The question here concerns Ga3AlN4 (R-3m): what biaxial strain in the (0001) plane brings its mean nearest-neighbour distance to 2.1156 Å, give or take 0.0020 Å? Calculations with PET-OMat-S, carried out in UPET 0.3.1, provide the answer. In answering it, we can draw only on calculations at -0.75, 0, +0.75 and +1.5 %, the settings at which runs are possible.

At +1.5 %, the initial run gives a value of 2.1212 Å. The result up to this point is too high. It is known that stretching a crystal usually moves its atoms apart, so the setting has to be shifted accordingly, and with +0.75 % the calculation gives 2.1122 Å. Although the target of 2.1156 Å lies between the results for +0.75 % and +1.5 %, which are neighbours among the available settings, neither result is within the tolerance, so no setting meets the requirement. The nearest is +0.75 %, giving 2.1122 Å. Interpolating linearly between the two suggests that the target would be reached at roughly +1.03 %.